**Screening crystals that contain tin for a given longitudinal speed of sound**

The aim is to find, among 13 crystals that contain tin, one with a longitudinal speed of sound of 6.06 km/s, to within 0.10 km/s. Candidates are calculated one after another with LDA, using SIESTA.

Earlier calculations give the following values of volume per atom for the candidates.

| candidate | structure | volume per atom (Å³) |
|---|---|---|
| Sn2SbCl | P-6m2 | 28.89 |
| ZnSnO3 | R32 | 11.19 |
| SnO2 | rutile | 12.19 |
| Sn2TeSe | R-3m | 28.42 |
| Tl4SnS4 | P-43m | 27.50 |
| MgZnSn2O6 | R3 | 11.20 |
| CdSnO3 | R32 | 12.64 |
| SnS | rock salt | 23.38 |
| SiSn | P6_3mc | 26.57 |
| CoSn | P6/mmm | 16.13 |
| Zn2SiSnP4 | I-4 | 20.12 |
| Si6GeSn | R3m | 21.68 |
| Ba2TiSnO6 | Fm-3m | 13.05 |

Among crystals that contain tin, a larger volume per atom has mostly gone with a lower longitudinal speed of sound in earlier results. The search uses this to pick candidates. The search begins with Tl4SnS4, whose longitudinal speed of sound is 2.61 km/s. The result is too low. We move to a crystal with a smaller volume per atom, ZnSnO3 (11.19 Å³), which gives 6.26 km/s. Through the last two results a straight line suggests a volume per atom near 12.08 Å³. SnO2, at 12.19 Å³, is the nearest of the remaining candidates and gives 6.50 km/s. For SnO2 the value went the wrong way. This shows that volume per atom is only a rough guide, and the search continues. Since the value lies above the target, we take Ba2TiSnO6, whose volume per atom is larger at 13.05 Å³. Its result is 6.95 km/s. Contrary to the rule of thumb, Ba2TiSnO6 lands further from the target. The volume per atom is clearly not all that counts. We continue. Since the value lies above the target, we take Zn2SiSnP4, whose volume per atom is larger at 20.12 Å³. Its result is 6.08 km/s. This crystal is the one that was looked for, so the search stops here.